Calculations with rVV10 in the unnamed plane-wave code are used to find the share of Hf replaced by In that brings the lattice parameter c of HfSe2 (CdI2 type) to 6.1675 Å, within 0.0060 Å. Calculations are available only at the following settings: 0, 5.56, 11.11 and 25 %.

Starting at 25 %, the value comes out as 6.1116 Å. Because the first setting lay at the limit of the range and the value came out too low, only one side is left to search. The run at 11.11 % gives 6.1508 Å. Drawing a straight line through the last two results puts the target near 5.2 %. At 5.56 %, the nearest setting, the value is 6.1784 Å. Neither 5.56 % nor 11.11 % gives a result within the tolerance, although the target of 6.1675 Å lies between their results and no setting exists between them. The closer of the two is 5.56 %, with 6.1784 Å. Linear interpolation puts the target near 7.8 %.